We search for the strain along [111] under uniaxial stress that brings the mean nearest-neighbour distance of CdTe (zinc blende) to 2.797 Å ± 0.001 Å, using PBEsol in VASP 6.6.1. Runs are restricted to -3, -2, -1 and 0 %, with no intermediate settings possible.

Starting from -1 % gives 2.804 Å. The value so far is too high. Since stretching a crystal usually moves its atoms apart, the next run uses -3 %, which gives 2.790 Å. By a linear estimate, the target lies at about -2.0 %. The next run uses -2 %, the nearest available, and gives 2.796 Å. This meets the target within the tolerance, which ends the search.

All runs described above are listed below in the order they were made.

| strain (%) | mean nearest-neighbour distance (Å) |
|---|---|
| -1 | 2.804 |
| -3 | 2.790 |
| -2 | 2.796 |